### Screening crystals of space group P4/mmm by mean nearest-neighbour distance

Which of 10 crystals of space group P4/mmm reaches a mean nearest-neighbour distance of 2.1760 Å, within 0.0300 Å? We answer by computing candidates in turn with WC in Quantum ESPRESSO. The following table gives the known mean atomic mass for all candidates.

| candidate | mean atomic mass (u) |
|---|---|
| GaAlN2 | 31.18 |
| GaAlSb2 | 85.06 |
| AgPd2Sn | 109.86 |
| GaAlAs2 | 61.64 |
| ZrTaC2 | 74.05 |
| GaAlP2 | 39.66 |
| HfTaC2 | 95.87 |
| RbLaTi2O6 | 41.61 |
| Al3Cu | 36.12 |
| Nb4CN3 | 53.21 |

Earlier results for crystals of space group P4/mmm show that a higher mean atomic mass mostly goes with a larger mean nearest-neighbour distance. This trend guides the choice of candidates.

The first candidate is GaAlN2. Its mean nearest-neighbour distance comes out as 2.0746 Å. This falls short of the target. The next candidate has a higher mean atomic mass. We choose RbLaTi2O6, with 41.61 u, which yields 2.1056 Å. The last two results define a straight line. It meets the target at a mean atomic mass of roughly 65.30 u. We take GaAlAs2 (61.64 u), the nearest candidate left, and obtain 2.6427 Å. The result is too high. We therefore pick a crystal with a lower mean atomic mass: Nb4CN3, at 53.21 u. It gives 2.1948 Å. With this result inside the tolerance, the search identifies this crystal and stops.